# Finding the pressure that gives RuP2 (Pnnm) a chosen mean nearest-neighbour distance

The aim is to find the pressure that gives RuP2 (Pnnm) a mean nearest-neighbour distance of 2.243 Å, to within 0.002 Å. Runs with PBEsol in VASP settle the question. Runs are available only at the following settings: 0, 4, 8 and 12 GPa.

The first calculation is done at 0 GPa and comes out at 2.270 Å.

So far the result is too high. It is known that pressure usually brings the atoms closer together, which points the search toward 8 GPa. That run gives 2.242 Å. The result lies within the tolerance, and the search is finished.